## Strain along [11-20] under uniaxial stress as a control on the transverse strain of SrMg2Bi2 (P-3m1)

Using LDA in SIESTA, the strain along [11-20] under uniaxial stress is varied until the transverse strain of SrMg2Bi2 (P-3m1) lies within 0.1 % of 0.7 %. Only the settings -2.4, -1.2, +1.2 and +2.4 % were available for the runs.

A first run is made at -1.2 % and gives 0.3 %. With the value too low, the choice of the next setting follows from the fact that a crystal that is stretched in one direction usually shrinks across it. It is -2.4 %, with a result of 0.7 %. Here the target of 0.7 % is met within the tolerance, after two runs in total.